We look for the pressure at which ZnHgS2 (P3m1) has a minimum direct gap of 0.961 eV. A deviation of up to 0.004 eV is accepted. Each run is an r2SCAN calculation with VASP. The geometries come from an earlier relaxation with PBEsol. Runs can be done at 0, 1, 2 and 3 GPa and nowhere else. Any answer has to come from one of these settings.

We start at 0 GPa. The result is 0.875 eV. The opening run used one end of the settings. Its value is below what we want. Only the settings on one side can help now. With 2 GPa, the result is 0.932 eV. The last two runs suggest, by a straight line, a setting of about 3.0 GPa. The closest we can use is 3 GPa. It gives 0.958 eV. That is close enough to 0.961 eV. We stop after three runs.